Question: which of 17 crystals of space group P-3m1 has an elastic constant C12 of 174 GPa, within 8 GPa? The elastic constant C12 is calculated with MACE-MPA-0 in MACE, one candidate at a time. From earlier calculations, the candidates have the following volumes per atom:

| candidate | volume per atom (Å³) |
|---|---|
| TaNb2P3 | 15.085 |
| CoCu2Ag3Sn6 | 21.149 |
| Al2GaInO6 | 10.533 |
| Lu2SeO2 | 16.211 |
| HfWN2 | 11.048 |
| LuScTi2O6 | 12.071 |
| HfW3Mo2N6 | 10.343 |
| HfMo2CN2 | 10.971 |
| Ba2Li2Mg2O5 | 13.355 |
| HfMo2N3 | 10.788 |
| ScGa3Cu4O8 | 11.963 |
| Lu2GaInO6 | 13.618 |
| Ta3Nb3B4C2 | 11.915 |
| CrW2 | 15.072 |
| Cu5Pt | 12.868 |
| Ni6Cu2AuSn3 | 13.858 |
| MgSnPb4Te6 | 33.497 |

For crystals of space group P-3m1, earlier results suggest that the elastic constant C12 is mostly lower where the volume per atom is larger, so the choice follows the volume per atom.

The first candidate, HfMo2N3, gives 199 GPa.

To come down, the next choice is LuScTi2O6, whose volume per atom of 12.071 Å³ is larger. It gives 179 GPa.

This crystal is the one the search was looking for.